Among 11 films with (010) faces that contain sulfur, I looked for one with an ionisation energy of 6.1 eV within 0.1 eV, calculating the ionisation energy with HSE06 in the unnamed code for one candidate at a time. The following table gives the previously calculated band gap for each candidate.

| candidate | crystal structure | film | band gap (eV) |
|---|---|---|---|
| Ga2In2Te5S(010) | Cm | 8.3 Å | 2.1 |
| Mg2CdSeS2(010) | Cmc2_1 | 7.1 Å | 3.5 |
| Ag2GeTeS2(010) | Imm2 | 11.9 Å | 1.1 |
| Sc2TeS2(010) | Immm | 5.1 Å | 2.6 |
| SrS3(010) | Aea2 | 12.1 Å | 2.2 |
| Ba2SrS3(010) | Immm | 9.3 Å | 3.2 |
| Pb7Se2S5(010) | C2/m | 8.5 Å | 1.1 |
| ZnCd2Hg2S5(010) | Cm | 4.1 Å | 2.7 |
| Mg6Se5S(010) | C2/m | 17.2 Å | 2.1 |
| MgHgS2(010) | Cm | 8.2 Å | 2.8 |
| YS2(010) | C2/m | 8.5 Å | 2.8 |

For films with (010) faces that contain sulfur, previous results indicate that the ionisation energy is mostly higher when the band gap is larger. This guided my selection. I started the search with Pb7Se2S5(010), whose ionisation energy came out as 4.7 eV. That is too low. Moving to a larger band gap, I calculated ZnCd2Hg2S5(010), whose band gap is 2.7 eV, and found 6.4 eV. A linear estimate from the last two results places the target near a band gap of 2.4 eV. The nearest remaining candidate is SrS3(010), with 2.2 eV, which gave 5.5 eV. A straight line through the last two results puts the target at a band gap of about 2.5 eV. Of the remaining candidates, Sc2TeS2(010) comes closest, at 2.6 eV, and it gave 6.1 eV. This matches the target of 6.1 eV within the tolerance, so the search ended here after four runs.